## Finding the pressure at which RuC3Br2O3 (C2/m) reaches a target band gap

The question addressed here is the pressure needed for the band gap of RuC3Br2O3 (C2/m) to reach 4.78 eV within 0.04 eV. It is answered by evGW0@r2SCAN calculations run in VASP 6.6.1. Before these calculations, all structures were relaxed with HSE06+D3. Calculations are available only at 0, 2, 4 and 8 GPa.

The initial run is made at 0 GPa and gives 5.26 eV. A value that is too high at the extreme setting of the range leaves only one direction open. The search continued with 2 GPa and obtained 4.93 eV.

The direction was right, but the step fell short, so the search proceeds to 4 GPa. The result is 4.77 eV. The value falls within the tolerance, which ends the search after three runs.

The table below lists all runs described above in the order in which they were carried out.

```
pressure (GPa)  band gap (eV)
0                        5.26
2                        4.93
4                        4.77
```